At which strain along [010] under uniaxial stress does the Fermi velocity of Ca2ZnPt (Amm2) reach 4.802 ×10⁵ m/s, within 0.007 ×10⁵ m/s? Calculations with PBE in VASP are used to find out. For this, the options are -1.6, -0.8, 0, +0.8 and +1.6 %, with nothing outside that list.

The first run, at -0.8 %, gives 4.817 ×10⁵ m/s. That is above the target, and a single run does not show which way to move, so a second run is made at +0.8 %. It gives 4.876 ×10⁵ m/s.

That step went the wrong way. At -1.6 %, on the other side, the result is 4.784 ×10⁵ m/s. This one has no exact answer. -1.6 % and -0.8 % sit next to each other and their results enclose 4.802 ×10⁵ m/s, but both are outside the tolerance. -0.8 % gives the closest value, 4.817 ×10⁵ m/s. Drawing a straight line between the two results, the target would be reached at around -1.16 %.